## Selecting a crystal from zinc vacancies by its defect formation energy

Among 12 zinc vacancies, we seek one whose defect formation energy equals 3.2 eV within 0.1 eV, evaluating the candidates one after another with PBEsol in Quantum ESPRESSO. The outward shift of the neighbours of each candidate is known from earlier calculations and is listed in the following table.

```json
[
  {"candidate": "Zn3BeO4", "crystal structure": "I-42m", "defect": "Zn vacancy (site 1 of 2), cell of 31 atoms", "mean outward shift of neighbours (Å)": 0.2},
  {"candidate": "Zn2SeS", "crystal structure": "Cm", "defect": "Zn vacancy (site 1 of 6), cell of 35 atoms", "mean outward shift of neighbours (Å)": -0.1},
  {"candidate": "MgZn3O4", "crystal structure": "Pm", "defect": "Zn vacancy (site 2 of 3), cell of 31 atoms", "mean outward shift of neighbours (Å)": 0.2},
  {"candidate": "ZnGeN2", "crystal structure": "R-3m", "defect": "Zn vacancy, cell of 27 atoms", "mean outward shift of neighbours (Å)": 0.1},
  {"candidate": "ZnCdO2", "crystal structure": "P3m1", "defect": "Zn vacancy (site 1 of 2), cell of 31 atoms", "mean outward shift of neighbours (Å)": 0.2},
  {"candidate": "ZnSnN2", "crystal structure": "R3m", "defect": "Zn vacancy, cell of 27 atoms", "mean outward shift of neighbours (Å)": 0.2},
  {"candidate": "HfZn2", "crystal structure": "cubic Laves", "defect": "Zn vacancy, cell of 23 atoms", "mean outward shift of neighbours (Å)": -0.1},
  {"candidate": "MgZn2O3", "crystal structure": "P-3m1", "defect": "Zn vacancy, +3% biaxial strain in the (0001) plane, cell of 23 atoms", "mean outward shift of neighbours (Å)": 0.1},
  {"candidate": "Zn5CdS6", "crystal structure": "P3m1", "defect": "Zn vacancy (site 3 of 5), cell of 47 atoms", "mean outward shift of neighbours (Å)": -0.1},
  {"candidate": "Mg3ZnO4", "crystal structure": "R-3m", "defect": "Zn vacancy, cell of 31 atoms", "mean outward shift of neighbours (Å)": 0.1},
  {"candidate": "MgZn5O6", "crystal structure": "R3", "defect": "Zn vacancy (site 3 of 3), cell of 23 atoms", "mean outward shift of neighbours (Å)": 0.3},
  {"candidate": "Zn3CdO4", "crystal structure": "P3m1", "defect": "Zn vacancy (site 1 of 3), cell of 31 atoms", "mean outward shift of neighbours (Å)": 0.2}
]
```

Earlier results for zinc vacancies show that those with a larger outward shift of the neighbours mostly have a higher defect formation energy, and this guided the choice of candidates.

For the first candidate, the Zn vacancy in Mg3ZnO4, the calculation gives 5.5 eV. To bring the result down, we choose a crystal with a smaller outward shift of the neighbours, the Zn vacancy in Zn2SeS at -0.1 Å, which gives 3.2 eV. The search thus ends with this crystal as the one that was sought.